# What thickness of a film with (110) faces brings the band gap of InSb (zinc blende) to a target value

At what thickness of a film with (110) faces does InSb (zinc blende) get a band gap of 0.73 eV, within 0.03 eV? Calculations with PBEsol in GPAW 26.7.0 answer that. Settings other than 4.6, 9.2, 13.8 and 18.4 Å could not be run, so only those values are covered.

First try: 18.4 Å, which gives 0.35 eV. With the first run at the end of the range already too low, the search could only move one way. Running 9.2 Å gave 0.71 eV. That is within tolerance of the target, so the search stops here.